The lattice parameter a of MgSiO3 (Cm) as a function of pressure, and where it hits the target

At which pressure does the lattice parameter a of MgSiO3 (Cm) reach 11.97 Å, within 0.06 Å? We answer this with r2SCAN calculations in VASP. Only the settings 0, 2.5, 5 and 10 GPa are available, so the search is limited to these values.

At 0 GPa, the first result is 12.78 Å. The current value is too high. From physics, pressure usually shortens the lattice parameters. That points us to 2.5 GPa, and the run gives 11.99 Å. That result is close enough to the target of 11.97 Å, and we stop after two runs.